Adjusting pressure to reach a target minimum optical phonon frequency for H2C3S2 (P2_1/c)

We sought the pressure at which the minimum optical phonon frequency of H2C3S2 (P2_1/c) reaches 62.63 cm⁻¹, within 1.00 cm⁻¹, using r2SCAN+D3(BJ) calculations in the unnamed code. Runs are available at 0, 2, 4, 6 and 8 GPa and at no other settings.

The initial setting of 0 GPa results in 39.46 cm⁻¹.

An undershoot at the very first run, which used the outermost setting, leaves a single direction open. Moving one step in that direction, to 2 GPa, gives 52.75 cm⁻¹.

A straight line through the last two runs reaches the target at about 3.5 GPa. The nearest available setting is 4 GPa, which gives 59.03 cm⁻¹.

A linear estimate based on the last two points places the target near 5.1 GPa. We therefore ran at 6 GPa, the closest setting available, and obtained 62.73 cm⁻¹.

This meets the target within the tolerance, and the search is therefore complete.

All runs described above are summarised below, in the order in which they were performed.

\begin{tabular}{lr}
\hline
pressure (GPa) & min. optical phonon at Γ (cm⁻¹) \\
\hline
0 & 39.46 \\
2 & 52.75 \\
4 & 59.03 \\
6 & 62.73 \\
\hline
\end{tabular}